Target: a band gap of 2.355 eV for LuAlGa2O6 (Cm), within 0.040 eV. The biaxial strain in the (001) plane is varied, and each run is calculated with PBE in VASP. Runs can be made at -3, -1.5, 0, +1.5 and +3 % and at no other settings.

At +3 %, the first run yields 2.102 eV.

With the value of the first run too low at the extreme setting, the search can proceed in one direction only. It continues with 0 %, giving 2.591 eV.

Fitting a straight line to the last two runs puts the target near +1.4 %. At +1.5 %, the nearest available setting, the result is 2.345 eV.

With the target of 2.355 eV met within tolerance, no further run is needed. The search took three runs.